At what share of Ga replaced by In does the lattice parameter c of Al2Ga3Sb5 (Cm) come to 18.598 Å (within 0.040 Å)? To find out, we ran PET-OMAD-S calculations in UPET. Runs can only be done at the following settings: 0, 16.7, 50, 83.3 and 100 %.

Our first run is at 0 %, with a result of 17.863 Å. With the first run at one end of the range and its value too low, the remaining choices all lie on one side. Running 16.7 % gives 17.997 Å. Right direction, but still short of the target. We continue to 50 % and get 18.234 Å. The last step went the right way but not far enough, so we go further, to 100 %. It gives 18.611 Å. This is close enough to the target of 18.598 Å, which ends the search after four runs.